We look for a bulk modulus of 50 GPa, within 1 GPa, among 12 crystals that contain tellurium. The bulk modulus is calculated with PBE in SIESTA 5.4.2, one candidate at a time. Here is the mean nearest-neighbour distance of each candidate, as found in earlier calculations.

```
candidate           mean nearest-neighbour distance (Å)
InTlTe2 (I4/mcm)                                  3.073
Hg4Te3S (Pmm2)                                    2.708
CdHg4Te5 (I-4m2)                                  2.848
Hg4TeSeS2 (P3m1)                                  2.623
Mg3Te2Se (P6_3mc)                                 2.712
ZnCdTe2 (Pmc2_1)                                  2.715
Zn3Te2Se (P6_3mc)                                 2.574
ZnCdHg2Te4 (I-42m)                                2.742
Zn2TeSe (P-4m2)                                   2.546
CdHg2Te2S (Imm2)                                  2.747
HgZnTe2 (P-4m2)                                   2.758
MgCd2HgTe4 (Cm)                                   2.836
```

Among crystals that contain tellurium, a larger mean nearest-neighbour distance mostly goes with a lower bulk modulus, according to earlier results. That helps us pick the next candidate.

We start with ZnCdHg2Te4. The result is 43 GPa.

Too low. The next candidate should have a smaller mean nearest-neighbour distance. We choose Hg4TeSeS2, whose mean nearest-neighbour distance is 2.623 Å, and get 56 GPa.

A linear estimate through the last two points gives a mean nearest-neighbour distance of about 2.678 Å. Among the remaining crystals, Hg4Te3S is nearest (2.708 Å). We get 50 GPa.

So the search ends here, after three runs. This is the crystal we wanted.